### Search over biaxial strain in the (001) plane for a target mean nearest-neighbour distance of Ti5SiN8 (F-43m)

For Ti5SiN8 (F-43m), the biaxial strain in the (001) plane is varied until the mean nearest-neighbour distance comes to 1.921 Å, within 0.001 Å. The calculations use PBE in VASP 6.6.1. Only the settings -2, -1, 0, +1 and +2 % are available for runs.

The first run, at 0 %, gives 1.915 Å. Because stretching a crystal usually moves its atoms apart, a value that is too low calls for a move toward +1 %. That run gives 1.919 Å. The last step went in the right direction but not far enough. The next run, at +2 %, goes further and gives 1.925 Å. The target, 1.921 Å, lies between the results for +1 % and +2 %, which are adjacent settings. Both miss the tolerance. Closest: +1 % (1.919 Å). A straight line between the two points gives about +1.3 %.

For reference, the runs described so far, in the order they were made:

| strain (%) | mean nearest-neighbour distance (Å) |
|---|---|
| 0 | 1.915 |
| 1 | 1.919 |
| 2 | 1.925 |